The task is to identify, from 10 films with (11-20) faces, a crystal whose ionisation energy equals 4.66 eV within 0.04 eV. I proceed candidate by candidate, calculating the ionisation energy with LDA in the unnamed code. The table below gives the band gap for each candidate, as obtained in earlier calculations.

```
candidate             crystal structure                    film  band gap (eV)
AlGaBiAs(11-20)                     R3m                  10.5 Å          0.279
ZnCdTeSe(11-20)                     R3m                   8.4 Å          1.441
Ga2SbAs(11-20)                        –  8 Å, As at the surface          1.139
MgSnTeS(11-20)                      R3m                  14.2 Å          0.922
In3AsP2(11-20)                     P3m1                   6.2 Å          0.397
SiGe(11-20)                        P3m1         8.0 Å, H-capped          1.078
Be2Cd2HgTe5(11-20)                  R3m                   4.3 Å          2.085
MgSnN2(11-20)                       R3m                   6.7 Å          0.391
Zn5Be15Te2S18(11-20)                  –  9 Å, Te at the surface          2.217
Ga2AsP(11-20)                       R3m                   9.7 Å          0.697
```

To choose among the candidates, I rely on a trend seen in earlier results for films with (11-20) faces: where the band gap is larger, the ionisation energy is mostly higher as well.

A first calculation, for In3AsP2(11-20), gives 5.27 eV.

The result is above the target. Moving to a smaller band gap, I took AlGaBiAs(11-20), at 0.279 eV, which gives 4.66 eV.

That matches the target of 4.66 eV, and the search among the crystals is complete.